Problem: which of 9 crystals of space group I4mm that contain oxygen has a minimum direct gap of 1.8 eV, within 0.1 eV? I calculate the minimum direct gap with PBE in SIESTA, one candidate at a time.

Here is the volume per atom of each candidate as known from earlier calculations.

```
candidate,volume per atom (Å³)
ZrHfPb3O7,15.56
HfWO5,19.48
ZrWO5,19.98
SrLaScO4,14.90
TaVO5,17.35
SrLaGaO4,13.78
LaScPbO4,15.21
LaLuMgO4,12.96
TiWO5,17.80
```

Earlier results for crystals of space group I4mm that contain oxygen show that those with a larger volume per atom mostly have a smaller minimum direct gap. I use this to choose the next candidate. For TaVO5, my first candidate, I obtain 0.2 eV. Too low. I move to a smaller volume per atom and choose SrLaGaO4 (13.78 Å³), which gives 3.6 eV. Linear estimate: a volume per atom of about 15.67 Å³. Among the remaining crystals ZrHfPb3O7 is closest, with 15.56 Å³, and I find 2.0 eV. I made three runs in total. Taken together with the guiding rule, they narrow the volume per atom of the wanted crystal to the range between 15.56 Å³ and 17.35 Å³. Among the candidates still untried, none has a volume per atom there, so I end the search without a result. The closest value was 2.0 eV, for ZrHfPb3O7.